Searching among films that contain tellurium for a chosen electron affinity

Which of 10 films that contain tellurium has an electron affinity of 3.399 eV, within 0.030 eV? To answer this, HSE06 calculations are run in VASP 6.6.1 on one candidate after another. Before these calculations, the structures were relaxed with a different method, PBEsol.

Earlier calculations provide the band gap of each candidate, and the table below summarises them.

| candidate | crystal structure | film | band gap (eV) |
|---|---|---|---|
| InTlTe2(101) | I4/mcm | 8.1 Å | 1.38 |
| GeSnTe2(010) | Cm | 6.4 Å | 0.59 |
| Zn2CdTe2Se(11-20) | P3m1 | 8.5 Å | 2.52 |
| HgZnTe2(11-20) | R3m | 8.9 Å | 1.84 |
| ZnCd2Te3(11-20) | P3m1 | 6.7 Å | 2.33 |
| CdHg2Te2S(010) | – | 14 Å, S at the surface | 0.83 |
| Mg4TeSeS2(11-20) | P3m1 | 4.2 Å | 3.95 |
| Hg2TeS(11-20) | P3m1 | 8.8 Å | 1.53 |
| Cd2TeS(11-20) | P3m1 | 8.7 Å | 2.43 |
| Ge5Te2Se2S(010) | Cm | 8.0 Å | 0.90 |

Earlier results suggest a useful rule for films that contain tellurium: where the band gap is larger, the electron affinity is mostly smaller. The search followed this rule in choosing candidates.

For Hg2TeS(11-20), the first candidate, the electron affinity is 4.226 eV. The value exceeds the target, and the search therefore moves to a larger band gap. For Zn2CdTe2Se(11-20), with a band gap of 2.52 eV, the result is 3.378 eV. This crystal therefore meets the target of 3.399 eV, and no further candidates need to be examined.